Which biaxial strain in the (001) plane gives ZrHfO4 (P-4m2) a mean nearest-neighbour distance of 2.080 Å, within 0.001 Å? Runs with PBE in CP2K settle it. The available settings are 0, +0.5, +1 and +1.5 %, and no others can be run.

First run: +0.5 %, result 2.070 Å. The current value is too low. It is known that stretching a crystal usually moves its atoms apart. This points to +1 %, and the run there gives 2.074 Å. A straight line through the two latest runs points to about +1.75 %. The run at +1.5 %, closest to it, gives 2.079 Å. The result lies within the tolerance, so no further run is needed.